We searched 9 crystals that contain thallium for one with a volume per atom of 28.18 Å³, within 0.70 Å³, computing the volume per atom of each candidate in turn with optB88-vdW in VASP 6.6.1.

For each candidate the mean atomic mass was known beforehand, as the table shows.

| candidate | mean atomic mass (u) |
|---|---|
| KTlBr2 (P-3m1) | 100.82 |
| ZnTlAsSe (R3m) | 105.91 |
| Lu3TlC (Pm-3m) | 148.26 |
| ScTlS2 (P6_3/mmc) | 78.36 |
| TlI (Cmcm) | 165.64 |
| TlI (rock salt) | 165.64 |
| Sc3TlC (Pm-3m) | 70.25 |
| Lu2TlAg (Heusler) | 165.55 |
| Tl2BrCl (P4/mmm) | 131.03 |

For crystals that contain thallium, earlier results show a larger volume per atom mostly where the mean atomic mass is higher, so this trend guides the search.

Starting with Sc3TlC, we obtain 18.64 Å³.

Since the result is too low, we chose ZnTlAsSe, whose mean atomic mass is higher at 105.91 u, and obtained 27.87 Å³.

The target, 28.18 Å³, is thus matched within the tolerance, and the search ends with this crystal after two runs.